### Finding a wanted band gap among crystals of two elements

The task is to find which of 11 crystals of two elements has a band gap of 2.76 eV, within 0.20 eV. The band gap is calculated for one candidate at a time, with PBEsol+D3(BJ) in SIESTA.

Earlier calculations supply the mean nearest-neighbour distance. The table gives it for every candidate.

| candidate | structure | mean nearest-neighbour distance (Å) |
|---|---|---|
| CdF2 | rutile | 2.21 |
| SiO2 | I4_1/amd | 1.76 |
| AlH3 | Pnnm | 1.73 |
| MgO | rock salt | 2.10 |
| GaN | zinc blende | 1.94 |
| CaSe | rock salt | 2.90 |
| InAs | zinc blende | 2.63 |
| SnO2 | P6_222 | 1.96 |
| GaSe | P6_3/mmc | 2.45 |
| MgF2 | fluorite | 2.13 |
| AgCl | rock salt | 2.70 |

Earlier results cover crystals of two elements. In them, a smaller band gap usually accompanies a larger mean nearest-neighbour distance. That trend guides which candidate comes next.

CaSe is calculated first. Its band gap is 1.98 eV. This lies below the target. The search moves to a smaller mean nearest-neighbour distance. The candidate is InAs (2.63 Å), and it gives 0.00 eV. With InAs, the result drifted away from the target. So the mean nearest-neighbour distance is only a rough guide. The search goes on. Since the value is too low, the next candidate should have a smaller mean nearest-neighbour distance. We chose MgO, with 2.10 Å, and found 4.68 eV. The last two results define a straight line. It reaches the target at a mean nearest-neighbour distance of roughly 2.32 Å. CdF2, at 2.21 Å, is the nearest remaining crystal. It yields 2.84 eV. That is the crystal looked for. No further candidates are needed.